Goal: a minimum direct gap of 2.82 eV, to within 0.20 eV. The candidates are 16 crystals of three elements. PBE+D3 calculations in CP2K 2026.2 are run for one at a time. All structures come from an earlier relaxation with PBEsol.

The table lists the known mean atomic mass of each candidate:

```
candidate  structure  mean atomic mass (u)
Si3Ge3N8         P-6                 29.59
Ga8As7P         P3m1                 69.58
LaAlO3          R-3c                 42.78
Zn2SeS         P-4m2                 60.45
GaInO3           R3c                 46.51
Cd5SeS4          R3m                 76.93
Si3GeO8          R3m                 23.74
AlGa7Sb8       P-4m2                 93.07
SiGeO4            Pc                 27.45
Zn2SeS          P3m1                 60.45
Si3Ge3N8          R3                 29.59
Al2AsP           R3m                 39.96
MgGeN2          R-3m                 31.24
Si2GeN4       P2_1/m                 26.40
Ge2SiN4       P2_1/m                 32.77
Sn2SeS3         Ima2                 68.76
```

Earlier results for crystals of three elements show a trend. Those with a higher mean atomic mass mostly have a smaller minimum direct gap. This guides the choice. The search begins with Cd5SeS4. It gives 0.76 eV. Below target, so the search turns to a lower mean atomic mass. GaInO3 has 46.51 u and gives 1.81 eV. The value is below the target. Next is MgGeN2, with a lower mean atomic mass of 31.24 u. It gives 2.83 eV. It meets the tolerance. This crystal is the answer, found after three runs.